### Minimum direct gap of InGeTe3 (R-3) as a function of biaxial strain in the (0001) plane

The aim is to find the biaxial strain in the (0001) plane for which InGeTe3 (R-3) has a minimum direct gap of 0.54 eV, with a tolerance of 0.03 eV. Each run is a calculation with TM in VASP. The crystal structures were relaxed beforehand with a different method, HSE06+D3. Calculations are available only at the following settings: -4.5, -3, -1.5 and 0 %.

The first run, at 0 %, gives 0.89 eV. The first run was made at an extreme setting, and the result was above the target. Only one side of the range is left to try. With −1.5 % the value is 0.75 eV. That moved in the right direction but fell short, so we go on to −3 % and get 0.52 eV. This is within the tolerance, so the search stops here.